At which pressure does the minimum direct gap of SrSe (rock salt) reach 2.486 eV, within 0.020 eV? This section answers the question with PBEsol calculations in Quantum ESPRESSO. You may choose only among 0, 2, 4 and 6 GPa, since no other settings can be run.

A first calculation at 0 GPa yields 2.627 eV.

The first run was made at an extreme setting, and the result was above the target. This leaves settings on one side only. We therefore try 4 GPa next and obtain 2.451 eV.

Between 0 GPa and 4 GPa, the value passes the target. So the next run is at 2 GPa, and it yields 2.537 eV.

Here the search stops without success. The results for the neighbouring settings 2 GPa and 4 GPa fall on opposite sides of 2.486 eV, and both miss the tolerance. The closer one is 4 GPa, at 2.451 eV. A straight-line estimate between them gives about 3.2 GPa.